Among 13 crystals of space group P2_1 that contain germanium, we seek one with a bulk modulus of 205.0 GPa to within 4.0 GPa, calculating the bulk modulus with SevenNet-0 in SevenNet for one candidate at a time. The candidates are listed below together with their formation energy, as obtained in earlier calculations.

| candidate | formation energy (eV/atom) |
|---|---|
| Ni2SiGe | −0.3220 |
| Fe2SiGe | −0.3531 |
| Re2SiGe | −0.1123 |
| TiGeN2O | −1.2376 |
| SiGeN2O | −1.1391 |
| FeNiSiGe | −0.3472 |
| Co2SiGe | −0.4132 |
| Mg2SiGeN4 | −0.9186 |
| PdRuGe2 | −0.3921 |
| NiRuGe2 | −0.3270 |
| SiGeO4 | −2.2463 |
| HfGeO4 | −2.5257 |
| Mn2SiGe | −0.3044 |

Among crystals of space group P2_1 that contain germanium, previous calculations show that a higher formation energy generally accompanies a higher bulk modulus. The selection is informed by this correlation.

We begin with Fe2SiGe, for which the bulk modulus is 137.5 GPa. As this falls short of the target, a crystal with a higher formation energy is chosen next: Re2SiGe, with −0.1123 eV/atom, which gives 205.0 GPa. As this matches the target within the tolerance, the crystal sought has been found and the search terminates.